Matching a target maximum zone-centre phonon frequency without LO shift within a set of crystals of space group Ama2

We want to find which of 14 crystals of space group Ama2 has a maximum zone-centre phonon frequency without LO shift of 220.9 cm⁻¹, within 6.0 cm⁻¹. We calculate the maximum zone-centre phonon frequency without LO shift for one candidate at a time with PET-OMat-S in UPET 0.3.1. Each candidate's mean nearest-neighbour distance is known from earlier calculations. The values are as follows.

| candidate | mean nearest-neighbour distance (Å) |
|---|---|
| VMnZn | 2.322 |
| TaW3 | 2.638 |
| Ni2CuSn | 2.556 |
| Ti2NiSn | 2.590 |
| Nb2VSn | 2.648 |
| NbV2Ga | 2.511 |
| Fe2NiSn | 2.491 |
| MnZnW | 2.415 |
| NbV2In | 2.627 |
| HfMnZn | 2.529 |
| Mn2RuGe | 2.478 |
| TaMnZn | 2.467 |
| CuAgHgGeTe4 | 2.645 |
| NbV2Al | 2.512 |

Among crystals of space group Ama2, a larger mean nearest-neighbour distance mostly goes with a lower maximum zone-centre phonon frequency without LO shift, according to earlier results. This guides which candidate I pick next.

The first candidate is Ti2NiSn, and its maximum zone-centre phonon frequency without LO shift is 290.4 cm⁻¹. Because the result is too high, we move to a larger mean nearest-neighbour distance and choose Nb2VSn (2.648 Å). Its result is 225.0 cm⁻¹. That is close enough to 220.9 cm⁻¹, and the search ends with this crystal.